# Search over biaxial strain in the (0001) plane for a set minimum direct gap in Si3Ge3N8 (R3)

The question is at what biaxial strain in the (0001) plane the minimum direct gap of Si3Ge3N8 (R3) reaches 2.710 eV, to within 0.030 eV. It is answered by calculations with PBEsol in Quantum ESPRESSO. The crystal structures had been relaxed beforehand with PBE. Runs can only be done at 0, +0.75, +1.5 and +2.25 %. Nothing in between is available.

Starting at 0 %, the result is 2.879 eV. Value too high on the first run, at the limit of the range. With only one side left to try, +1.5 % is the obvious next step. It returns 2.515 eV.

A straight line through the last two runs reaches the target at about +0.70 %. The nearest setting available is +0.75 %, which gives 2.711 eV. Inside the tolerance, so no further runs are needed. Three runs in all.